Finding a crystal with a set mean nearest-neighbour distance among crystals of space group I-4m2

There are 11 candidates, all crystals of space group I-4m2. The goal is a mean nearest-neighbour distance of 2.782 Å, with a tolerance of 0.040 Å. Calculations use PBE in ABINIT, one crystal at a time.

The mean atomic mass of all candidates is already at hand:

| candidate | mean atomic mass (u) |
|---|---|
| ScTaO4 | 48.3 |
| NbAlSi2O8 | 25.3 |
| ZrTiSiSnO8 | 34.5 |
| HfTiSiGeO8 | 37.9 |
| LuNbSi2O8 | 37.7 |
| TaNbB2O8 | 35.3 |
| GaB2P3 | 30.7 |
| Sc2GeTe2Se2 | 82.2 |
| HfTiO4 | 48.4 |
| PdSi | 67.3 |
| SiSn | 73.4 |

Earlier results cover crystals of space group I-4m2. In these, the mean nearest-neighbour distance is mostly larger where the mean atomic mass is higher. The search uses this as a guide.

The opening candidate, PdSi, yields 2.513 Å. This undershoots. The search turns to Sc2GeTe2Se2, whose mean atomic mass is higher at 82.2 u. The result is 2.784 Å. This is the crystal that was looked for. The search took two runs.